**Progress on finding the biaxial strain in the (11-20) plane that gives GaIn3Se4 (P3m1) the wanted density**

Using PBE+D3(BJ) in VASP, we searched for the biaxial strain in the (11-20) plane that brings the density of GaIn3Se4 (P3m1) to 5.449 g/cm³, with a tolerance of 0.008 g/cm³. Our runs are restricted to -1, -0.5, 0, +0.5 and +1 %, which means any answer must come from among these points.

We began at +1 % and obtained 5.291 g/cm³.

The value obtained so far was too low, and since stretching a crystal usually lowers its density, the search moved to +0.5 %, which gave 5.332 g/cm³.

A straight line through the last two runs reaches the target at about -0.93 %. The nearest available setting is -1 %, and the run there gave 5.453 g/cm³.

This lies within the tolerance, so the search ended here after three runs.